For W2Te3S (single layer), the share of W replaced by Nb is sought at which the lattice parameter b comes to 12.12 Å (within 0.02 Å). The runs use PBEsol in GPAW. Only the settings 0, 25, 50, 75 and 100 % are available for runs.

A first run at 50 % yields 11.85 Å.
Too low. With one run the direction is unknown, so a second run is made at 25 %. It gives 11.82 Å.
Wrong direction. Going to the other side, to 75 %, gives 12.12 Å.
That is within the tolerance. The search stops here, after three runs.